Using r2SCAN in VASP, candidates from 10 crystals of space group Cm that contain arsenic are calculated one after the other until one has a mean nearest-neighbour distance within 0.030 Å of 2.534 Å.

Below, each candidate with its mean atomic mass, which is known beforehand.

```
candidate     mean atomic mass (u)
Al2In3As5                    77.30
In5Bi2AsP2                  112.89
TaNb3Sb2As2                 106.63
In4SbAs3                    100.73
AlGaIn4As3P3                 72.81
Ta2Nb2AsP3                   89.44
B3AsPN                       25.39
Al3AsP2                      36.30
Al5In2As6P                   60.36
B2AsP                        31.88
```

For crystals of space group Cm that contain arsenic, past results show a higher mean atomic mass usually together with a larger mean nearest-neighbour distance. Candidates are picked accordingly. Starting with TaNb3Sb2As2, the result is 2.663 Å. Too high. Next is Ta2Nb2AsP3, which has a lower mean atomic mass (89.44 u), giving 2.542 Å. Close enough to 2.534 Å. This crystal is the one, found after two runs.